### The longitudinal speed of sound across crystals that contain lanthanum and how to locate a target value

The task is to find, among 12 crystals that contain lanthanum, one whose longitudinal speed of sound is 4.49 km/s to within 0.10 km/s. Each candidate is calculated in turn with PET-OMat-S in UPET 0.3.1.

The table below lists the volume per atom of each candidate, taken from earlier calculations.

```
candidate   structure  volume per atom (Å³)
La3AlB          Pm-3m                  29.5
La2AuPt          Amm2                  26.8
CsLaSn2S6      P4/mmm                  25.9
La3Al2FeO9       Cmmm                  11.2
LaTiBi2O6          R3                  15.2
LaFeRu2O6          R3                  11.9
La4SeS3         Pm-3m                  26.2
La2ScAlO6          Pm                  15.5
LaClO          P4/nmm                  19.9
LaZrHf2          Pmm2                  25.4
La2FeCoO6       Fm-3m                  11.6
LaSm             R-3m                  35.4
```

Earlier results for crystals that contain lanthanum show that those with a larger volume per atom mostly have a lower longitudinal speed of sound. We use this to guide the choice.

1. We begin with LaSm, which gives 2.58 km/s.
2. To bring the result up, we pick a crystal with a smaller volume per atom, namely LaZrHf2 at 25.4 Å³. The calculation gives 3.36 km/s.
3. Too low. We therefore choose LaClO, with a smaller volume per atom of 19.9 Å³, and obtain 4.55 km/s.

This crystal meets the target of 4.49 km/s within the tolerance, so it is the one we were looking for. The search took three runs.